Target: a formation energy of -0.258 eV/atom, within 0.040 eV/atom. Candidates: 11 crystals of space group R3m. Each is calculated in turn with MACE-MPA-0+D3(BJ) in MACE.

Input data: the mean nearest-neighbour distance of each candidate, from earlier calculations.

```
candidate     mean nearest-neighbour distance (Å)
MgZn4Te5                                     2.66
Zn2Be3Cd2Se7                                 2.33
BiSb3Te5Se                                   3.03
Ga5SbAs2P2                                   2.41
ZnCdO2                                       2.03
MgZnTe2                                      2.69
AlGaIn3P5                                    2.44
Y2ScInN4                                     2.35
Al3Ga2As3P2                                  2.40
Ga4CdSb4S                                    2.58
In3TlCdAs4Se                                 2.64
```

Earlier results for crystals of space group R3m show a trend. Those with a larger mean nearest-neighbour distance mostly have a higher formation energy. This guides the choice of candidates.

Run 1: Ga4CdSb4S. Result: -0.212 eV/atom. Since the value is too high, AlGaIn3P5 follows. Its mean nearest-neighbour distance of 2.44 Å is smaller. The calculation gives -0.273 eV/atom. The tolerance is met. This crystal is the result of the search.